# Search among crystals of space group R3m that contain sulfur for a specified mean nearest-neighbour distance

Which of 12 crystals of space group R3m that contain sulfur has a mean nearest-neighbour distance of 2.677 Å, to within 0.010 Å? Candidates are calculated one after another with PBEsol in VASP.

The following table lists the candidates together with their mean atomic mass, which is already known.

<table>
<tr><th>candidate</th><th>mean atomic mass (u)</th></tr>
<tr><td>Mg4Hg4Se3S5</td><td>81.05</td></tr>
<tr><td>TlCdSbS</td><td>117.65</td></tr>
<tr><td>Cd4Se3S</td><td>89.83</td></tr>
<tr><td>Mg4Te2SeS</td><td>57.93</td></tr>
<tr><td>ZnHg2PbS4</td><td>100.25</td></tr>
<tr><td>Zn4CdSeS4</td><td>58.11</td></tr>
<tr><td>Sn4TeSeS6</td><td>72.81</td></tr>
<tr><td>PtPbTeS</td><td>140.49</td></tr>
<tr><td>Mg5Hg2TeS6</td><td>60.19</td></tr>
<tr><td>KVS2</td><td>38.54</td></tr>
<tr><td>GaAgSO</td><td>56.41</td></tr>
<tr><td>Sn4Te3SeS4</td><td>88.74</td></tr>
</table>

The search is guided by earlier results for crystals of space group R3m that contain sulfur: in these, a higher mean atomic mass is mostly accompanied by a larger mean nearest-neighbour distance. The search begins with GaAgSO, for which the calculated mean nearest-neighbour distance is 2.302 Å. With the value too low, PtPbTeS is chosen next for its higher mean atomic mass of 140.49 u. The calculation returns 2.683 Å. This lies within the tolerance around the target of 2.677 Å, so this crystal is the one sought. The search required two runs.